This search looks for the strain along the line at right angles to a shortest lattice vector under uniaxial stress at which the electron affinity of ZrHfSe4 (single layer) hits 5.071 eV to within 0.004 eV, using HSEsol as implemented in VASP. The crystal structures were relaxed beforehand with PBEsol, not with the method used for these values. The setup allows runs at -2.4, -1.2, 0, +1.2 and +2.4 % and at nothing in between.

Our first setting is 0 %. It gives 5.024 eV.

Too low, but one point says nothing about the direction. A second run at +2.4 % gives 4.986 eV.

The linear estimate from the two latest results is about -3.0 %. At -2.4 %, the nearest available setting, the result is 5.069 eV.

This is within the tolerance, and the search is complete after three runs.